### Setting the band gap of ZnCdSn2O6 (R3) through the biaxial strain in the (0001) plane

This section determines, by calculation with LDA in SIESTA 5.4.2, the biaxial strain in the (0001) plane that gives ZnCdSn2O6 (R3) a band gap of 1.16 eV to within 0.01 eV. The geometries on which these values rest were obtained by relaxation with PBE. At settings other than -2.4, -1.6, -0.8 and 0 %, no runs could be done.

A first run is made at 0 %. It gives 0.96 eV. The value from the first run is too low, and that run used the extreme setting. Accordingly, the search continues on the one remaining side with −1.6 %, which gives 1.10 eV.

A straight line fitted through the two latest points meets the target near −2.29 %. The closest setting available, −2.4 %, yields 1.16 eV. At −2.4 % the value is 1.16 eV, which satisfies the target. In all, three runs were required.